Matching a set mean nearest-neighbour distance within crystals of four elements

The target is a mean nearest-neighbour distance of 2.8772 Å, with a tolerance of 0.0300 Å, among 15 crystals of four elements. Each candidate is calculated in turn with SevenNet-0 in SevenNet 0.13.0. For each candidate, the table gives the mean atomic mass, which is known beforehand.

| candidate | structure | mean atomic mass (u) |
|---|---|---|
| BaSrHf2O6 | I-42m | 68 |
| AlIn3Sb3As | Pmmm | 101 |
| LiMgAlF6 | P-31c | 19 |
| TiCrPb2O6 | P4/mmm | 61 |
| LiTi2GaO6 | P4/mmm | 27 |
| TiSnSeO2 | Pmm2 | 56 |
| AlInCu2O4 | P2/m | 42 |
| KScNb2O6 | P4/mmm | 37 |
| Al2GeSnO6 | R3 | 34 |
| ZrHf2GeO8 | Pmm2 | 54 |
| TaInSn2O6 | Fm-3m | 63 |
| Ta2VMoO8 | Cm | 53 |
| MoSn3TeS7 | R3m | 67 |
| Sr2CrGeO6 | Fm-3m | 40 |
| Al3Ga2P4N | Cm | 36 |

Earlier results for crystals of four elements show that those with a higher mean atomic mass mostly have a larger mean nearest-neighbour distance. This guides the choice of candidates.

For TiSnSeO2, the first candidate, the result is 2.1427 Å. The result falls short of the target. Moving to a higher mean atomic mass, the next candidate is AlIn3Sb3As (101 u), which gives 2.8735 Å. With this result, the search has found its crystal.